**Search over biaxial strain in the (010) plane for a target volume per atom in ScVGe4 (F222)**

The question here is at which biaxial strain in the (010) plane the volume per atom of ScVGe4 (F222) reaches 16.375 Å³, within 0.030 Å³. We answer it with calculations using PET-OMat-S in UPET. Keep in mind that runs exist for -1, -0.5, 0, +0.5 and +1 % only.

We start at 0 %, which gives 16.631 Å³.

The value so far is too high. Since stretching a crystal usually gives it more volume, the next run moves to -1 %, which gives 16.381 Å³.

With this result the target of 16.375 Å³ is met, and the search ends.